The task is to find, among 12 silicon-doped crystals that contain nitrogen, one with a substitution energy of -0.42 eV, give or take 0.10 eV. Each candidate is calculated in turn with PBEsol in VASP 6.6.1. Previous work has computed the distance to the site's neighbours for each candidate. The table collects these values.

| candidate | crystal structure | defect | mean distance to neighbours (Å) |
|---|---|---|---|
| V3Ga3N8 | Pm | Si-doped, cell of 28 atoms | 1.8510 |
| ScInN2 | P4/mmm | Si-doped, cell of 32 atoms | 2.0535 |
| AlIn2N3 | P3m1 | Si-doped, cell of 24 atoms | 1.8483 |
| SrMg2N2 | P4mm | Si-doped, cell of 40 atoms | 2.7372 |
| Al2GaInN4 | Pm | Si-doped, cell of 32 atoms | 1.7771 |
| YSc4N5 | R-3m | Si-doped, cell of 30 atoms | 2.5462 |
| GaAlN2 | P3m1 | Si-doped, cell of 48 atoms | 1.8009 |
| AlGa2AsN2 | P3m1 | Si-doped, cell of 24 atoms | 2.2665 |
| AlGa4N5 | R3m | Si-doped, cell of 40 atoms | 1.7944 |
| HfNb2CN2 | P-3m1 | Si-doped, cell of 24 atoms | 2.4539 |
| B2PN | P3m1 | Si-doped, cell of 48 atoms | 1.9094 |
| AlGa5PN5 | R3 | Si-doped, cell of 24 atoms | 1.8831 |

The choice of candidates draws on a trend seen in silicon-doped crystals that contain nitrogen. There, a larger distance to the site's neighbours mostly goes with a higher substitution energy. We start with Si-doped AlGa2AsN2. The calculation gives 1.77 eV. This is above the target. A candidate with a smaller distance to the site's neighbours should help, and Si-doped AlGa5PN5 has one, at 1.8831 Å. Its result is 0.34 eV. The result is too high. The next pick is Si-doped Al2GaInN4, with a smaller distance to the site's neighbours of 1.7771 Å. It returns -0.41 eV. This crystal is the one the search was looking for.